Choosing the pressure that gives H4CSN2 (P2_1/c) a target volume per atom

Here is a search problem. For H4CSN2 (P2_1/c), at which pressure does the volume per atom come to 8.87 Å³ within 0.10 Å³? The runs use rVV10 in VASP. The available settings are limited to 0, 2, 4 and 8 GPa.

We start at 0 GPa. The result is 11.48 Å³. With the result too high, we use a piece of physics: pressure lowers the volume per atom. That puts the next setting at 2 GPa, and the calculation gives 10.43 Å³.

Using a linear estimate through the last two points gives about 5.0 GPa. The nearest setting is 4 GPa, and there the value is 9.75 Å³. From the last two results, a straight line suggests about 6.6 GPa. So we try 8 GPa, the nearest available setting. The result is 8.90 Å³. That is close enough to the target of 8.87 Å³, and we can stop.

The table below lists every run described above, in the order in which it was made.

| pressure (GPa) | volume per atom (Å³) |
|---|---|
| 0 | 11.48 |
| 2 | 10.43 |
| 4 | 9.75 |
| 8 | 8.90 |